## Searching among crystals that contain tellurium for a particular density

Using r2SCAN+SOC in the unnamed code, I searched 11 crystals that contain tellurium for a density of 8.499 g/cm³, within 0.090 g/cm³, one calculation at a time. For every candidate, the mean atomic mass is already known:

\begin{tabular}{lr}
\hline
candidate & mean atomic mass (u) \\
\hline
ZrTe (NiAs type) & 109 \\
Zn3PbTe2SeS (Cm) & 96 \\
LiInTe2 (R-3m) & 94 \\
ZnInAsTe (R3m) & 96 \\
ZnTe (NiAs type) & 96 \\
CaZnTe2 (P-31m) & 90 \\
RbBiTe2 (P6\_3/mmc) & 137 \\
HgPbTeS (P4/mmm) & 142 \\
ZnCd2Te3 (P3m1) & 112 \\
MgPb5Te3Se3 (P3m1) & 140 \\
Na3VTe4 (P-43m) & 79 \\
\hline
\end{tabular}

Among crystals that contain tellurium, earlier results suggest that a higher mean atomic mass mostly goes with a higher density. That gave me a way to choose. I started with ZnTe, which gives 6.743 g/cm³. The value is too low, so the next candidate has a higher mean atomic mass: ZnCd2Te3, at 112 u, giving 5.647 g/cm³. Against the rule of thumb, the result for ZnCd2Te3 drifted away from the target. The mean atomic mass alone does not decide, and I went on. Since the value is too low, I chose HgPbTeS, with a mean atomic mass of 142 u, which is higher. The result is 8.470 g/cm³. This crystal fits the target of 8.499 g/cm³, and I stopped there after three runs.